Candidate crystals that contain carbon for a prescribed Young's modulus

Out of 12 crystals that contain carbon, one is sought whose Young's modulus equals 356 GPa within 20 GPa. The Young's modulus is computed candidate by candidate with PBEsol in the unnamed code.

The table below lists the volume per atom for each candidate. These values come from earlier calculations.

\begin{tabular}{lrr}
\hline
candidate & structure & volume per atom (Å³) \\
\hline
Ti2RuC2N & P-3m1 & 9.6 \\
TiNbC2 & P4/mmm & 10.5 \\
HfNbC & R3m & 14.8 \\
Ge2Sn3C & P3m1 & 24.1 \\
Ti3NbCN3 & P4mm & 9.8 \\
TiTaC & Imma & 13.2 \\
Ta2VCN2 & Pm & 10.7 \\
Ta2WCN2 & P-6m2 & 10.6 \\
AlMoC2 & P-6m2 & 11.4 \\
Si2SnC3 & Cmc2\_1 & 11.9 \\
Zr2HfC2N & P3m1 & 12.3 \\
ZrHf2CN2 & Imm2 & 11.8 \\
\hline
\end{tabular}

Earlier results for crystals that contain carbon show that the volume per atom and the Young's modulus mostly move in opposite directions. This trend guides the choice of candidates. For the first candidate, Ta2VCN2, the Young's modulus is 406 GPa. This result is too high. A crystal with a larger volume per atom is taken next. This is Si2SnC3, with a volume per atom of 11.9 Å³, and it gives 346 GPa. The candidate Si2SnC3 gives 346 GPa and so meets the target of 356 GPa. In all, two runs were made.